Finding the share of Zn replaced by Ga that gives ZnN (zinc blende) a chosen density of states near the Fermi level

This section looks for the share of Zn replaced by Ga at which ZnN (zinc blende) has a density of states near the Fermi level of 0.704 states/eV per atom. A deviation of 0.010 states/eV per atom is allowed. The calculations use r2SCAN in VASP. Results can be computed for 0, 25, 50 and 75 %, but not for any other setting.

The search begins at 50 %. Here the result is 0.474 states/eV per atom. The result is below the target. With only one run, the direction is not yet known. A second run at 25 % gives 0.596 states/eV per atom. I drew a straight line through the last two results. It meets the target at about 3 %. The nearest setting is 0 %, which gives 0.709 states/eV per atom. This is within the tolerance. The search is complete.

The following table gives each run in the order of calculation.

| share replaced (%) | DOS within 0.4 eV of the Fermi level (states/eV per atom) |
|---|---|
| 50 | 0.474 |
| 25 | 0.596 |
| 0 | 0.709 |